Using GPAW with PBE, runs for WO3 (P6/mmm) at different values of biaxial strain in the (0001) plane are made until the minimum direct gap comes within 0.01 eV of 1.31 eV. Before these calculations, all crystal structures had been relaxed with PBEsol. Runs can be done at 0, +0.5, +1 and +1.5 % only.

Starting point 0 % yields 1.39 eV. With the starting run at the edge of the range and its value too high, all remaining candidates lie on one side. Result for +0.5 %: 1.35 eV.

From the last two runs, a linear estimate gives roughly +1.00 %. The closest setting that can be run is +1 %, and it yields 1.32 eV. That is within tolerance, so the search stops here.

Every run mentioned above appears in the table below, in run order.

| strain (%) | minimum direct gap (eV) |
|---|---|
| 0 | 1.39 |
| 0.5 | 1.35 |
| 1 | 1.32 |